**Target volume per atom of Al2O3 (C2/m): search over the biaxial strain in the (001) plane**

At which biaxial strain in the (001) plane does Al2O3 (C2/m) reach a volume per atom of 9.04 Å³, within 0.02 Å³? This is answered with PBEsol calculations in VASP 6.6.1. Only the settings -3, -2, -1 and 0 % are available for calculation.

The search starts at 0 %, which gives 9.43 Å³.

The last result was too high. The relevant physical fact is that stretching a crystal usually gives it more volume. Accordingly, -2 % was chosen next. This run gave 9.17 Å³.

The last two runs, joined by a straight line, point to about -3.0 %. The closest available setting, -3 %, gives 9.05 Å³.

The deviation from 9.04 Å³ is within the tolerance. In total, the search took three runs.